I searched for the biaxial strain in the (001) plane at which the volume per atom of Mg14SnSb (Amm2) is 22.496 Å³, give or take 0.040 Å³, using PBEsol in VASP. Keep in mind that the calculations can only be done at -2.4, -1.6, -0.8 and 0 %.

At 0 %, the first result was 22.754 Å³.
With the current value too high, and given that stretching a crystal usually gives it more volume, the sensible next step was -0.8 %. It produced 22.503 Å³.
Since that falls inside the tolerance, no further runs were needed. In total it took two runs.